Which pressure gives AlCo (CsCl type) a Fermi velocity of 2.970 ×10⁵ m/s, within 0.008 ×10⁵ m/s? We address this with LDA (VWN) calculations in FLEUR MaX-R8.1. Before computing these properties, we relaxed each structure with r2SCAN. Calculations are available only at 0, 3, 6 and 9 GPa.

We begin with 6 GPa, which gives 3.083 ×10⁵ m/s.

This is above the target. We probe a second setting, 3 GPa, to find the trend. The result is 3.030 ×10⁵ m/s.

The last two runs define a straight line. This line meets the target at about −0.4 GPa. We use 0 GPa, the nearest available setting, and obtain 2.975 ×10⁵ m/s.

It matches 2.970 ×10⁵ m/s within the tolerance. The search ends after three runs.